Adjusting biaxial strain in the (0001) plane to bring TaWSe3S (P3m1) to a target density

I want the biaxial strain in the (0001) plane at which TaWSe3S (P3m1) has a density of 8.24 g/cm³, to within 0.02 g/cm³. The runs are r2SCAN+rVV10 calculations in VASP. My calculations are restricted to -0.75, 0, +0.75 and +1.5 %, so the answer has to come from those runs.

Starting point: 0 %, giving 8.44 g/cm³. The last result is too high, and stretching a crystal usually lowers its density. I therefore chose +0.75 % as the next setting. Result: 8.33 g/cm³. A straight line through the last two runs reaches the target at about +1.36 %. The nearest available setting is +1.5 %, which gives 8.23 g/cm³. That is inside the tolerance, and I need no further runs.